## Finding the number of layers that gives MoSeS (Pnma) the wanted band gap

At which number of layers does the band gap of MoSeS (Pnma) come to 1.13 eV, within 0.03 eV? Calculations with r2SCAN+D3(BJ) in VASP answer this. Runs can only be set up at the following settings: 1, 2, 3 and 4 layers.

We start at 3 layers and obtain 1.20 eV.

The value is too high. One run alone does not tell the direction, so we try 4 layers next and get 1.13 eV. With this, the result is within the tolerance and we stop after two runs.